# Longitudinal speed of sound across crystals that contain lanthanum: finding a suitable candidate

Among 11 crystals that contain lanthanum, we want the one whose longitudinal speed of sound lies within 0.10 km/s of 3.42 km/s. We calculate the longitudinal speed of sound for one candidate at a time with PET-OMAD-S, using UPET 0.3.1.

From earlier calculations, the volume per atom of each candidate is already known:

| candidate | structure | volume per atom (Å³) |
|---|---|---|
| LaSc6AlN8 | C2/m | 11.743 |
| LaVO4 | I4_1/amd | 15.463 |
| RbLaSe2 | R-3m | 33.172 |
| CaLa | P4/mmm | 37.593 |
| La2InSi | Amm2 | 28.217 |
| La2ZnSi | Amm2 | 25.512 |
| LaYRu6B4 | P6/mmm | 13.095 |
| LaY3S4 | Pm-3m | 21.456 |
| LaNi2 | cubic Laves | 15.774 |
| La2Y2Si3 | P-6m2 | 30.495 |
| LaAg2PS4 | C2/m | 19.169 |

We rely on a trend seen earlier for crystals that contain lanthanum: where the volume per atom is larger, the longitudinal speed of sound is mostly lower. This helps decide which candidate comes next.

1. The first candidate is LaY3S4, and its longitudinal speed of sound comes out at 5.21 km/s.
2. Since the value is too high, the next choice is RbLaSe2, whose volume per atom of 33.172 Å³ is larger. It yields 3.45 km/s.

This crystal meets the target of 3.42 km/s within the tolerance, so it is the one we were looking for, found after two runs.